**Search over share of Li replaced by Ga for a target lattice parameter b of BaNaLi4Si2 (Pmm2)**

The aim is to find the share of Li replaced by Ga at which BaNaLi4Si2 (Pmm2) has a lattice parameter b of 6.29 Å to within 0.02 Å. Each run is a PET-MAD-S 1.6 calculation in UPET 0.3.1. Runs are restricted to 0, 6.25, 12.5 and 25 %, with no intermediate settings possible.

A first calculation at 0 % returns 6.45 Å.

Too high a value from the first run, made at the outermost setting, leaves one side to search. Running 12.5 % next yields 6.30 Å. That matches the target of 6.29 Å within the tolerance, and the search stops here.